Search among crystals of space group P4/mmm for a set maximum zone-centre phonon frequency without LO shift

This memo tracks a search over 12 crystals of space group P4/mmm. Target maximum zone-centre phonon frequency without LO shift: 246.66 cm⁻¹, within 20.00 cm⁻¹. Runs use PET-OMAD-S in UPET, one crystal at a time. For every candidate, the mean atomic mass is known in advance. It is given below.

```
candidate   mean atomic mass (u)
SrTi2PbO6                   48.7
NbAlRu2                     80.5
NaSc2AgTe4                  91.4
Li2Mg3As2S                  33.6
CsHgIBr2                   124.0
Hg2Pt                      198.8
CsCaIBr2                    91.9
CaLi2HfSn4                  88.4
Y2InPdPb4                  153.5
Cd2AsH                      75.2
GaInS2                      62.2
NaCu4Se3                    64.3
```

Guide for the choice: among crystals of space group P4/mmm, a higher mean atomic mass has mostly come with a lower maximum zone-centre phonon frequency without LO shift in earlier results.

The first run is on Y2InPdPb4. It gives 158.01 cm⁻¹. Below target. Next candidate: CsHgIBr2, whose mean atomic mass is lower at 124.0 u. Result: 142.26 cm⁻¹. CsHgIBr2 breaks the rule of thumb. Its result is further from the target, so the mean atomic mass alone is not enough. The search continues. Being too low, the value calls for a lower mean atomic mass. For CsCaIBr2, with 91.9 u, the result is 201.66 cm⁻¹. A straight line through the last two results puts the target at a mean atomic mass of about 67.6 u. Of those left, NaCu4Se3 comes nearest (64.3 u). It gives 198.91 cm⁻¹. The result for NaCu4Se3 moved away from the target, against the rule of thumb. The mean atomic mass does not decide alone. The search continues. Since the value is too low, we choose SrTi2PbO6, whose mean atomic mass is lower at 48.7 u. Its result is 769.69 cm⁻¹. The last two results, on a straight line, point to a mean atomic mass of about 63.0 u. GaInS2 (62.2 u) is nearest and gives 239.14 cm⁻¹. This is the crystal in question, and the search is done.